A wanted electron affinity within a set of films with (001) faces that contain oxygen

We have 12 films with (001) faces that contain oxygen and want one with an electron affinity of 4.6 eV, give or take 0.1 eV. The electron affinity is calculated with PBEsol, using Quantum ESPRESSO 7.5, for one crystal at a time.

Before starting, it helps to look at what is already known. The band gap of each candidate has been calculated before and is given below.

| candidate | crystal structure | film | band gap (eV) |
|---|---|---|---|
| NbAlO4(001) | C2/m | 18.5 Å | 3.3 |
| AlHO2(001) | Pa-3 | 7.1 Å | 4.1 |
| Sc2TaNbO8(001) | Immm | 3.4 Å | 2.2 |
| RbTcO4(001) | I4_1/a | 13.1 Å | 3.6 |
| MgWO4(001) | P2/c | 7.4 Å | 2.8 |
| Ba2ZrO4(001) | I4/mmm | 20.2 Å | 2.9 |
| Zr3Sn2O10(001) | – | 8 Å, Sn at the surface | 1.6 |
| LiAlO2(001) | P4_12_12 | 7.8 Å | 3.8 |
| BaWO4(001) | I4_1/a | 9.4 Å | 4.6 |
| Ba2SnO4(001) | I4/mmm | 13.3 Å | 2.5 |
| LiInO2(001) | I4_1/amd | 4.6 Å | 0.7 |
| Ti2GeO6(001) | C2 | 11.9 Å | 3.5 |

Earlier results for films with (001) faces that contain oxygen show that those with a larger band gap mostly have a smaller electron affinity. We use this to guide the choice.

We begin with Ti2GeO6(001), which gives 3.6 eV. That is too low, so we turn to a crystal with a smaller band gap: Ba2SnO4(001), with 2.5 eV. It gives 1.3 eV. This is a reminder that band gap is only a guide. The result for Ba2SnO4(001) went the wrong way, and the search goes on. Since we are below the target, we move to a smaller band gap. The candidate is LiInO2(001) (0.7 eV), and it gives 4.6 eV. So this crystal fits the target within the tolerance, and we stop here.